The strain along [0001] under uniaxial stress at which ZnS (wurtzite) reaches a target band gap

The question is which strain along [0001] under uniaxial stress gives ZnS (wurtzite) a band gap of 2.127 eV, within 0.008 eV. It is answered by calculations with PBEsol, carried out in FLEUR MaX-R8.1. Calculations are available only at the following settings: 0, +0.8, +1.6 and +2.4 %.

The first run, at 0 %, gives 2.172 eV.

The search proceeds to +0.8 % and obtains 2.122 eV. This follows from the first run, made at the edge of the range, having returned too high a value, which left only one side to explore. As this falls within the tolerance, the search is complete.